Which of 13 films with (0001) faces has a work function of 4.762 eV, within 0.050 eV? We answer this one candidate at a time. Each calculation uses PBE in VASP.

Each candidate's mean nearest-neighbour distance was calculated before. The values are listed here.

| candidate | crystal structure | film | mean nearest-neighbour distance (Å) |
|---|---|---|---|
| Ag3Au(0001) | – | 7 Å, Ag at the surface | 2.9214 |
| Tl3Cd2(0001) | – | 14 Å, Cd at the surface | 3.3736 |
| TiCoO3(0001) | R-3 | 9.3 Å | 1.8993 |
| HfPd3(0001) | P6_3/mmc | 7.0 Å | 2.7525 |
| NiIr2(0001) | CdI2 type | 6.4 Å | 2.5711 |
| AlCo2Si2(0001) | P-3m1 | 4.6 Å | 2.3444 |
| Te(0001) | P3_221 | 10.0 Å | 2.8167 |
| In2Tl3(0001) | – | 14 Å, In at the surface | 3.4257 |
| VSi2(0001) | P6_422 | 4.2 Å | 2.4488 |
| Ag(0001) | P6_3/mmc | 7.2 Å | 2.9193 |
| Gd(0001) | hcp | 5.8 Å | 3.4120 |
| MgCd3(0001) | P6_3/mmc | 5.1 Å | 3.1236 |
| Cu6RhSn(0001) | – | 9 Å, Rh at the surface | 2.6029 |

We limit the rule to films with (0001) faces. For these, earlier results show that a larger mean nearest-neighbour distance mostly means a smaller work function. The next candidate is chosen accordingly.

First candidate: In2Tl3(0001), with a work function of 3.738 eV. The result lies below the target. So we move to a smaller mean nearest-neighbour distance. Cu6RhSn(0001), with 2.6029 Å, gives 4.768 eV. This crystal is the one we were looking for. The search ends.